**Determination of the pressure that sets the mean nearest-neighbour distance of La2Al6AuPt (Cm)**

Question: at which pressure does the mean nearest-neighbour distance of La2Al6AuPt (Cm) reach 2.6087 Å, within 0.0030 Å? Calculations with PBEsol in GPAW are used to answer it. The available settings are restricted to 0, 1, 2 and 4 GPa.

A first calculation at 4 GPa gives 2.6006 Å. 1 GPa is chosen next because the value so far is too low and pressure usually brings the atoms closer together. It gives 2.6203 Å.

By a linear estimate through the last two points, the target lies at about 2.8 GPa. The next run uses 2 GPa and yields 2.6135 Å. The search stops here without success. 2.6087 Å falls between the results for 2 GPa and 4 GPa, which are adjacent settings, and neither comes within the tolerance. The nearest value, 2.6135 Å, belongs to 2 GPa. Interpolating linearly gives about 2.7 GPa for the target.